A target mean nearest-neighbour distance among crystals of three elements

Which of 8 crystals of three elements has a mean nearest-neighbour distance of 2.366 Å, within 0.020 Å? The mean nearest-neighbour distance is calculated with SCAN in GPAW 26.7.0, one candidate at a time.

Each candidate comes with a known mean atomic mass:

| candidate | mean atomic mass (u) |
|---|---|
| GaAlP2 (P-4m2) | 39.7 |
| TaPtRu2 (Heusler) | 144.5 |
| GaAlAs2 (R3m) | 61.6 |
| ScInNi2 (Heusler) | 69.3 |
| Ga2PbH2 (P-3m1) | 69.7 |
| Sc2GaN3 (P-3m1) | 33.6 |
| CdZnS2 (P-4m2) | 60.5 |
| VRuGe (P-6m2) | 74.9 |

Earlier results for crystals of three elements link mean atomic mass and mean nearest-neighbour distance: where the mean atomic mass is higher, the mean nearest-neighbour distance is mostly larger. This rule guides the search. The search starts with TaPtRu2, which gives 2.683 Å. That is too high, so a crystal with a lower mean atomic mass comes next: VRuGe, with 74.9 u. It gives 2.519 Å. Since the value is too high, CdZnS2 follows, with its lower mean atomic mass of 60.5 u. The result is 2.388 Å. That lies above the target. Choosing a lower mean atomic mass leads to GaAlP2, at 39.7 u, which gives 2.367 Å. This crystal meets the target within the tolerance, which ends the search.